### Finding a given elastic constant C12 among crystals that contain silver

The task is to find, among 8 crystals that contain silver, one with an elastic constant C12 of 170 GPa, within 2 GPa. Candidates are calculated one by one with PET-OMat-S in UPET 0.3.1. The formation energy of every candidate has been calculated before. These values appear in the table.

```
candidate    structure  formation energy (eV/atom)
Ag2PdSn           P3m1                       -0.06
CdCuAgSnSe4        I-4                       -0.36
LiAgPbN2         P-4m2                        0.58
NiAgIr2           P3m1                        0.22
V2AgSb3          P-4m2                        0.09
Li2InAg          F-43m                       -0.31
TiAl5AgMo       P4/mmm                       -0.24
Zr3Ag4Ge2        P-62m                       -0.33
```

We rely on a trend seen in crystals that contain silver. There, the elastic constant C12 is mostly higher when the formation energy is higher. The trend applies only to crystals that contain silver.

For the first candidate, TiAl5AgMo, the elastic constant C12 is 101 GPa.

This is too low. The next candidate should have a higher formation energy. NiAgIr2, at 0.22 eV/atom, gives 171 GPa.

This is within the tolerance. The search is complete.